The task: find, among 12 films that contain indium, a crystal whose surface energy is 1.450 J/m² within 0.050 J/m². We run r2SCAN in VASP 6.6.1, one candidate at a time.

Earlier calculations provide the mean nearest-neighbour distance for every candidate, listed in the following table.

<table>
<tr><th>candidate</th><th>crystal structure</th><th>film</th><th>mean nearest-neighbour distance (Å)</th></tr>
<tr><td>LaInPt(10-10)</td><td>P-62m</td><td>13.2 Å</td><td>2.900</td></tr>
<tr><td>GaIn2Te3(100)</td><td>C2/m</td><td>19.2 Å</td><td>2.950</td></tr>
<tr><td>Sc4InN5(010)</td><td>Immm</td><td>4.5 Å</td><td>2.169</td></tr>
<tr><td>InSb(110)</td><td>zinc blende</td><td>4.6 Å</td><td>2.793</td></tr>
<tr><td>InAgS2(110)</td><td>I-42d</td><td>6.3 Å</td><td>2.432</td></tr>
<tr><td>GaInSbP(11-20)</td><td>P3m1</td><td>4.2 Å</td><td>2.431</td></tr>
<tr><td>Ga3In2As4P(11-20)</td><td>R3m</td><td>4.1 Å</td><td>2.411</td></tr>
<tr><td>GaInN2(11-20)</td><td>R-3m</td><td>4.7 Å</td><td>2.136</td></tr>
<tr><td>AlInO3(11-20)</td><td>R3m</td><td>8.1 Å</td><td>1.886</td></tr>
<tr><td>GaIn3Te2Se2(100)</td><td>C2</td><td>12.2 Å</td><td>2.672</td></tr>
<tr><td>Al2InPN2(11-20)</td><td>P3m1</td><td>3.5 Å</td><td>1.915</td></tr>
<tr><td>Ga2InSb3(100)</td><td>I-4m2</td><td>4.4 Å</td><td>2.648</td></tr>
</table>

Among films that contain indium, a larger mean nearest-neighbour distance has mostly gone with a lower surface energy in earlier results. That guides which candidate we try.

For Ga2InSb3(100), the first candidate, the surface energy is 0.422 J/m². Below the target, so a smaller mean nearest-neighbour distance is next: Al2InPN2(11-20) with 1.915 Å. Result: 0.753 J/m². Too low. We move to a smaller mean nearest-neighbour distance and take AlInO3(11-20), with 1.886 Å, which gives 1.472 J/m². So this crystal is the one we were looking for.